Target: a product of resistivity and mean free path of 20.50 ×10⁻¹⁶ Ω m², within 0.30 ×10⁻¹⁶ Ω m², for one of 11 crystals of two elements. Calculations are done one at a time with PBE in VASP. Listed here: volume per atom for every candidate, taken from earlier calculations.

| candidate | structure | volume per atom (Å³) |
|---|---|---|
| ZrAg | P4/nmm | 20.297 |
| NiSb | NiAs type | 17.631 |
| AgIr | P4/nmm | 16.078 |
| CoTc3 | Imm2 | 13.421 |
| CaPb3 | Cu3Au type | 30.622 |
| NiRu | P3m1 | 12.536 |
| Ti2Zn | I4/mmm | 16.319 |
| Al2Cu | Immm | 14.725 |
| NiMo | P4/mmm | 13.211 |
| Fe3Ni | Cu3Au type | 11.595 |
| TaW3 | P2/m | 16.567 |

Among crystals of two elements, a larger volume per atom mostly goes with a larger product of resistivity and mean free path, according to earlier results. The choice follows this. First candidate: AgIr, with a product of resistivity and mean free path of 12.24 ×10⁻¹⁶ Ω m². The result is below target. Next comes CaPb3, whose volume per atom is larger at 30.622 Å³, and it gives 20.67 ×10⁻¹⁶ Ω m². It meets the target of 20.50 ×10⁻¹⁶ Ω m². This is the crystal sought.